Screening of crystals of space group Pmm2 that contain germanium by minimum optical phonon frequency

Among 11 crystals of space group Pmm2 that contain germanium, the one with a minimum optical phonon frequency of 73 cm⁻¹, within 2 cm⁻¹, is sought. The minimum optical phonon frequency is calculated with PET-OMAD-S in UPET 0.3.1 for one candidate at a time. The following table lists the bulk modulus of every candidate, as known from earlier calculations.

```
candidate   bulk modulus (GPa)
TaNbSiGe                   167
AlCu6Ge                    132
GePb6C5                     79
Si5GeSn2                    69
Si3Ge4Pb                    64
Ta2W2Si3Ge                 191
Ge5C7                      182
GeSn6C5                    108
GaCu6Ge                    130
Si3Ge3PbC                   78
TiWSiGe                    172
```

In earlier results for crystals of space group Pmm2 that contain germanium, the minimum optical phonon frequency is mostly higher when the bulk modulus is higher. The selection of candidates is based on this. The calculation of GaCu6Ge is carried out first and gives 98 cm⁻¹. The last result exceeds the target. A candidate with a lower bulk modulus is therefore calculated: Si3Ge3PbC (78 GPa), which yields 71 cm⁻¹. With this result inside the tolerance, the crystal is identified as the one sought, after two runs.